Finding a crystal with a set elastic constant C33 among crystals that contain yttrium

This search runs through 15 crystals that contain yttrium one by one. It stops at an elastic constant C33 of 60.8 GPa, within 10.0 GPa. All calculations use PET-OMat-S in UPET 0.3.1. Earlier calculations give the volume per atom of each candidate:

```
candidate    structure  volume per atom (Å³)
Y2MnFeO6         P-6m2                 12.91
YAlN2           P4/mmm                 12.22
LaYCo6Sn4       P6/mmm                 17.86
YRhAs           I4_1md                 20.25
Y2Sc2InN5          R3m                 13.08
YAg2B2C         I4/mmm                 13.82
LaY               R-3m                 34.47
YAl2Ga4SbN8      I-4m2                 13.09
YTaP2Cl2          R-3m                 21.95
YGa2Pt2         I4/mmm                 18.42
YScAlN3           P3m1                 11.53
CsYBr2Cl2          R3m                 35.24
Y2Pt2BiSb          R3m                 24.82
Y2Sc5N7           R-3m                 12.42
Y2Mn2N3Cl3       P-6m2                 18.06
```

Earlier results cover crystals that contain yttrium. In these, the elastic constant C33 is mostly lower where the volume per atom is larger. The search uses this as a guide.

The opening candidate, YRhAs, yields 172.9 GPa.

The result is too high. Next is Y2Pt2BiSb, with a larger volume per atom (24.82 Å³). It gives 160.4 GPa.

The value lies above the target. A candidate with a larger volume per atom is needed. LaY, at 34.47 Å³, gives 61.9 GPa.

This is the crystal sought. The search ends after three runs.